The task is to find the biaxial strain in the (0001) plane at which NbReMo2S8 (P-6m2) has a density of 5.884 g/cm³, within 0.010 g/cm³, using PBE+D3(BJ) calculations in GPAW 26.7.0. Runs are possible at -2.25, -1.5, -0.75 and 0 %, and at no other settings.

At −0.75 %, the starting point, the result is 5.815 g/cm³.

It is well established that stretching a crystal usually lowers its density. Given that the current value is too low, −2.25 % is the natural next choice, and it yields 5.956 g/cm³.

A straight line through the last two runs reaches the target at about −1.48 %. The nearest available setting is −1.5 %, which gives 5.886 g/cm³.

This lands close enough to the target of 5.884 g/cm³, and the search stops there.

The table below lists every run described above, in the order in which it was made.

| strain (%) | density (g/cm³) |
|---|---|
| −0.75 | 5.815 |
| −2.25 | 5.956 |
| −1.5 | 5.886 |